Question: at which pressure does the lattice parameter c of AlGaB2N4 (R3m) reach 28.183 Å, within 0.010 Å? Answered by calculations with PBEsol in Quantum ESPRESSO 7.5. Settings that can be run are limited to 0, 3, 6 and 9 GPa.

Initial setting 0 GPa. Result: 28.345 Å.

Current value: too high. Since pressure usually shortens the lattice parameters, the next setting is 6 GPa. Result: 28.182 Å.

The target was 28.183 Å, and this result is within tolerance. Done.

Exactly 28.183 Å would lie at about 5.96 GPa, interpolated from the runs.